## Finding the biaxial strain in its plane at which HfVS4 (single layer) reaches a target mean nearest-neighbour distance

Goal: find the biaxial strain in its plane that gives HfVS4 (single layer) a mean nearest-neighbour distance of 2.4580 Å, to within 0.0010 Å. Method: PBE in VASP 6.6.1. Runs are possible only at 0, +1, +2 and +4 %.

The first run is at 0 %. It gives 2.4299 Å. The current result is too low. We know that stretching a crystal usually moves its atoms apart. So we move to +2 %. The result there is 2.4440 Å. Draw a straight line through the last two points. It hits the target near +4.0 %. The next run is at +4 % and gives 2.4581 Å. This meets the target of 2.4580 Å. The search took three runs.